At what biaxial strain in the (010) plane does CdSn5S6 (Pm) reach an in-plane stress of 0.4 GPa, to within 0.1 GPa? I run rVV10 calculations in the unnamed plane-wave code to answer that. I can run the calculations at -1.5, -0.75, +0.75 and +1.5 % and at no other settings.

Starting at -0.75 %, I get a value of -0.5 GPa.
The value so far is too low. Since more stretching needs more tensile stress, I move to +0.75 %, which gives 0.4 GPa.
This lies within the tolerance, so I stop the search.